# Sr2TiMnO6 (P4/mmm): density against pressure

At which pressure does the density of Sr2TiMnO6 (P4/mmm) reach 5.46 g/cm³, within 0.02 g/cm³? Calculations with PET-OMat-S in UPET 0.3.1 answer this. Runs are possible only at 0, 4, 8 and 12 GPa.

A run at 0 GPa comes first. It gives 5.20 g/cm³. The current value is too low. The next setting follows from physics, because pressure raises the density. We choose 8 GPa. It yields 5.46 g/cm³. This result meets the target. The search stops after two runs.